Using r2SCAN in the unnamed plane-wave code, we searched for the pressure at which TiAl6Ru3 (Amm2) has a volume per atom of 13.691 Å³, within 0.060 Å³. Only 0, 5, 10 and 20 GPa are available as settings for the runs.

We started at 10 GPa. This gives 13.365 Å³.
It is known that pressure lowers the volume per atom. The result so far was too low, so the next setting was 0 GPa. This gave 14.083 Å³.
From a straight line through the last two results, the target lies at about 5.5 GPa. At 5 GPa, the closest setting, the value is 13.697 Å³.
The search stops here, since the result matches 13.691 Å³ within the tolerance.